The aim of this search is to find which of 13 crystals that contain carbon has an elastic constant C12 of 174.4 GPa, within 7.0 GPa. The elastic constant C12 is calculated with PET-OMAD-S in UPET for one candidate at a time.

The following table collects the formation energy of every candidate, taken from earlier calculations.

```
candidate    structure  formation energy (eV/atom)
ZrHf2C3         I4/mmm                      -0.983
TaVC2            P-6m2                      -0.492
ZrHf2C3          P-3m1                      -0.984
TaW4CN4          P-6m2                      -0.528
Nb4C5             I4/m                      -0.082
CsTi2PC           P4mm                      -0.426
GePb2C             R3m                       1.034
Ge3Pb5C2         I-4m2                       0.861
Ta4WC5            I4/m                      -0.508
TaMo2CN2         P-6m2                      -0.742
Zr2VC3           P-3m1                      -0.741
Zr2Si4Ge3C3       P3m1                       0.072
HfSi4C5           P3m1                      -0.131
```

For crystals that contain carbon, it is known from earlier results that the formation energy and the elastic constant C12 mostly move in opposite directions: those with a higher formation energy tend to have a lower elastic constant C12. This served as a guide in choosing.

For Zr2Si4Ge3C3, the first candidate, the elastic constant C12 is 70.8 GPa.

As this is below the target, the next candidate is ZrHf2C3 (I4/mmm), whose formation energy of -0.983 eV/atom is lower. Its calculation yields 167.7 GPa.

With this result the search is complete: this crystal is the one that was looked for, and it took two runs to find it.